**Screening of crystals that contain tantalum with respect to formation energy**

The aim was to find which of 10 crystals that contain tantalum has a formation energy of −0.367 eV/atom to within 0.030 eV/atom. Candidates were calculated one after another with UPET 0.3.1 at the PET-OMat-S level. For each candidate, the mean nearest-neighbour distance obtained in earlier calculations is summarized in the table below.

```
candidate,mean nearest-neighbour distance (Å)
Ta2CrB2 (P4/mbm),2.1806
TaVCN (P-6),2.0355
MgTaHg6 (P-6m2),2.9985
Ta3VN2 (P3m1),2.1332
Ta2VSi6 (C222),2.5357
TiTa2CrN4 (P3m1),1.9637
Ta8NiPt3 (P422),2.6379
TaNb2W5 (I4/mmm),2.7973
Ta2CrSi6 (C222),2.5159
TaPbTe3 (P6_3/mmc),2.9655
```

Among crystals that contain tantalum, a larger mean nearest-neighbour distance has been found in earlier results to go mostly with a higher formation energy, and the selection was guided accordingly.

The first candidate was Ta2VSi6, for which a formation energy of −0.458 eV/atom was obtained. Since the value fell short of the target, Ta8NiPt3, with a larger mean nearest-neighbour distance of 2.6379 Å, was calculated next, yielding −0.383 eV/atom. This crystal is therefore the one that was sought, and the search was ended.